**Target formation energy of TiO2 (P6_222): determination of the share of Ti replaced by Ge**

The share of Ti replaced by Ge is sought at which TiO2 (P6_222) has a formation energy of −1.99 eV/atom within 0.07 eV/atom. Each run is a PBE calculation in GPAW 26.7.0. The accessible settings are limited to 0, 33.3, 66.7 and 100 %.

Starting at 0 % gives −2.99 eV/atom. With the first run at an extreme setting giving too low a value, the search can continue on one side only. It continues with 66.7 %, which gives −2.01 eV/atom. The target −1.99 eV/atom is met within the tolerance, which ends the search after two runs.